The aim is to set the strain along [100] under uniaxial stress so that TiAu4 (I4/m) reaches a transverse strain of -0.5 %, to within 0.1 %. Calculations with HSE06 in the unnamed plane-wave code are used for this. Calculations can be run at -1.5, -0.75, +0.75 and +1.5 %, and at no other setting.

We start at -0.75 %. The result is 0.3 %. The result so far is too high. Physics gives a guide here: a crystal that is stretched in one direction usually shrinks across it. Following it, we choose +0.75 % and obtain -0.3 %.

A linear estimate from the last two points puts the target near +1.25 %. We run at +1.5 %, the closest setting on offer, and get -0.6 %. That is close enough to -0.5 %. The search stops after three runs.